## On the share of As replaced by P required for a specified density in CaHgAs (P-62m)

At which share of As replaced by P does the density of CaHgAs (P-62m) come to 7.42 g/cm³, within a tolerance of 0.03 g/cm³? Calculations with PBEsol, carried out in VASP 6.6.1, are used to answer this. Runs were possible at 0, 33.3, 66.7 and 100 % only, and the discussion below is confined to these settings.

The first calculation, at 66.7 %, gives 7.07 g/cm³.
The result is too low. Since one run alone does not indicate the direction in which to proceed, a further calculation follows at 0 %, which yields 7.41 g/cm³.
The deviation from the target is within the tolerance. The search is accordingly complete after two runs.